Here it is shown how the share of Te replaced by Se can be found at which the mean nearest-neighbour distance of HgTe (zinc blende) equals 2.73 Å to within 0.01 Å. Each run is a calculation with PBE+D3(BJ) in SIESTA 5.4.2. The choice of settings is limited, since a run can be set up only at 0, 25, 50, 75 and 100 %.

The search is started at 100 %, where 2.68 Å is obtained.
A value that is too low was found at the first setting, which lies at the edge of the available range. All remaining candidates are on one side of it. 50 % is therefore chosen, and the result is 2.73 Å.
This is within the tolerance, so the search is complete.